We now ask which of 11 crystals that contain molybdenum has a maximum lasting d-shell moment of 0.15 μB, within 0.01 μB. The maximum lasting d-shell moment is calculated with PBEsol+DMFT in w2dynamics, one candidate at a time. The crystal structures were not relaxed with the same method. That step had already been done with r2SCAN. The DMFT results are for the paramagnetic state at 600 K. Earlier calculations provide the maximum instantaneous d-shell moment of every candidate, which we collect here.

```
candidate  structure  max. instantaneous moment of a d shell (μB)
Ta3Mo2          R-3m                                        1.712
Ta2WMoC4        Pmm2                                        1.713
Ta3MoSi2        Fmm2                                        1.757
MoP        rock salt                                        1.825
VMo4Si2Ge     I4/mcm                                        1.850
Pd4Mo           I4/m                                        1.900
W3MoN4         P-6m2                                        1.712
Pt2Mo         I4/mmm                                        1.825
TiMoN           Imma                                        1.734
Al2Ru3Mo3        R32                                        1.759
Ta2WMoN4        P3m1                                        1.651
```

Earlier results for crystals that contain molybdenum show that those with a larger maximum instantaneous d-shell moment mostly have a larger maximum lasting d-shell moment. We use this to guide the choice of candidates. Our starting candidate is VMo4Si2Ge. Its maximum lasting d-shell moment turns out to be 0.19 μB. That lies above the target, so we look for a smaller maximum instantaneous d-shell moment. The choice is MoP, whose maximum instantaneous d-shell moment is 1.825 μB, and the result is 0.34 μB. Against our rule of thumb, MoP takes us away from the target. Other factors besides the maximum instantaneous d-shell moment must matter, and we proceed with the search. Since the value is too high, the next candidate should have a smaller maximum instantaneous d-shell moment. We take Ta3Mo2, with 1.712 μB, which gives 0.04 μB. From a linear estimate based on the last two runs, the target should lie at a maximum instantaneous d-shell moment near 1.753 μB. The closest candidate left is Ta3MoSi2, with 1.757 μB. Its result is 0.14 μB. Since this falls within the tolerance, this crystal is the answer, found after four runs.